### Finding the biaxial strain in the (001) plane that gives BaS (rock salt) a desired volume per atom

At which biaxial strain in the (001) plane does the volume per atom of BaS (rock salt) come to 33.40 Å³, within a tolerance of 0.06 Å³? To answer this, a series of r2SCAN+D3(BJ) calculations was run in GPAW. Calculations are available only at -1, -0.5, 0, +0.5 and +1 %, so the answer can be given only in terms of these settings.

The first run, at -0.5 %, gives 32.60 Å³.

The value obtained so far is too low, and since stretching a crystal usually gives it more volume, the next run was placed at +0.5 %, which gave 33.15 Å³.

A straight line through the last two runs reaches the target at about +0.95 %. The nearest available setting is +1 %, which gives 33.43 Å³.

No further calculation is required, as this result already lies within the tolerance.